For Ti2Pd (I4/mmm), a c-axis product of resistivity and mean free path of 14.25 ×10⁻¹⁶ Ω m² is wanted, with a tolerance of 0.10 ×10⁻¹⁶ Ω m². The biaxial strain in the (001) plane is changed from run to run, and the c-axis product of resistivity and mean free path is calculated each time with PBEsol in the unnamed code. For this question, the settings at which runs can be carried out are -1.5, -0.75, 0, +0.75 and +1.5 %, and no others.

First, the calculation is run at 0 %, giving 13.71 ×10⁻¹⁶ Ω m².

So far the value is too low. One run is not enough to show which way to go, so the calculation is repeated at +1.5 %, giving 14.86 ×10⁻¹⁶ Ω m².

A linear estimate from the last two runs puts the target at about +0.70 %. Since the nearest setting that can be used is +0.75 %, the next run is made there. It gives 14.29 ×10⁻¹⁶ Ω m².

This is within the tolerance, so the search is complete.